The maximum zone-centre phonon frequency without LO shift of SiS2 (CdI2 type) depends on the biaxial strain in the (0001) plane. We look for the setting that gives 526 cm⁻¹, within 2 cm⁻¹. Each run uses rVV10 in the unnamed plane-wave code. We can run the calculation only at -1.5, 0, +1.5 and +3 %.

At +3 % the calculation gives 510 cm⁻¹. With the first run placed at the extreme end of the range and its result too low, the search could only move in one direction. +1.5 % was therefore tried next, giving 526 cm⁻¹. The result is within the tolerance, so no further run is needed.